The aim is to find the biaxial strain in the (010) plane at which the strain normal to the plane of Al2Ga4SbP5 (Cm) equals 1.05 % to within 0.09 %. Calculations were performed with PBEsol in VASP 6.6.1. Calculations are available only at -1.6, -0.8, +0.8 and +1.6 %.

The first run, at -0.8 %, gives 0.48 %.

It is known that a crystal that is stretched in a plane usually gets thinner across it. As the value so far is too low, the next run used -1.6 % and yielded 1.01 %. The result agrees with the target of 1.05 % within the tolerance, so no further runs were made.